**Setting the pressure to match a wanted minimum direct gap for Ge3PbTe4 (R3m)**

At what pressure does Ge3PbTe4 (R3m) reach a minimum direct gap of 1.61 eV, to within 0.02 eV? To find out, we run PBEsol0 calculations in PySCF 2.15.1 at several settings. The structures used here were relaxed beforehand with HSE06. The set of settings that can be run is fixed to 0, 1, 2 and 3 GPa.

To begin, we calculate at 0 GPa. The result is 1.81 eV. With the first run at the end of the range already too high, every remaining candidate lies on one side. The workflow picks 2 GPa and obtains 1.61 eV. That is close enough to 1.61 eV, and the search ends after two runs.